## Which thickness of a film with (110) faces gives InP (zinc blende) the mean nearest-neighbour distance I wanted

The question is at which thickness of a film with (110) faces the mean nearest-neighbour distance of InP (zinc blende) reaches 2.4820 Å, within 0.0030 Å. I answered it with PBEsol calculations in the unnamed code. The only settings I can do runs at are 4.2, 10.4, 16.6 and 22.8 Å.

My first run was at 22.8 Å, which gives 2.5340 Å.

With the first run placed at one end of the range of settings and its result too high, all remaining candidates lie on a single side. Among them, 16.6 Å comes next, and it gives 2.5301 Å.

That step went the right way but not far enough, so I went further, to 10.4 Å. It gives 2.5275 Å.

Right direction, not far enough. Going on to 4.2 Å gives 2.4821 Å.

That is within the tolerance, so I stopped there.